At what pressure does the mean nearest-neighbour distance of OsTcO6 (P4/mmm) come to 1.83 Å, within 0.01 Å? This is settled by calculations with PBEsol in SIESTA. Runs could be performed at 0, 4, 8 and 16 GPa and at no other settings.

The initial run at 0 GPa yields 1.87 Å. It is known that pressure usually brings the atoms closer together. As the current value is too high, the next run uses 8 GPa and gives 1.85 Å. A straight line through the last two runs reaches the target at about 16.0 GPa. The nearest available setting, 16 GPa, gives 1.83 Å. This falls within the tolerance, which concludes the search.

Each run described above appears in the table below, in the order carried out.

```
pressure (GPa)  mean nearest-neighbour distance (Å)
0                                              1.87
8                                              1.85
16                                             1.83
```